## Setting the phonon-limited electron mobility at 300 K of InBN2 (P-4m2) through the strain along [001] under uniaxial stress

Calculations with r2SCAN in VASP are used to find at which strain along [001] under uniaxial stress the phonon-limited electron mobility at 300 K of InBN2 (P-4m2) comes to 754 cm²/(V s), within 7 cm²/(V s). Mobilities combine HSE06 bands (VASP) with GGA electron–phonon couplings (Quantum ESPRESSO). Only the settings -1.5, 0, +1.5 and +3 % can be used.

The first run, at 0 %, gives 695 cm²/(V s). The value is too low, and the direction is not yet known. A run at −1.5 % gives 652 cm²/(V s). A straight line through the last two runs reaches the target at about +2.1 %. The nearest available setting is +1.5 %. It gives 749 cm²/(V s). This is within the tolerance, so the search ends.

The following table gives every run in sequence.

| strain (%) | electron mobility at 300 K (cm²/(V s)) |
|---|---|
| 0 | 695 |
| −1.5 | 652 |
| 1.5 | 749 |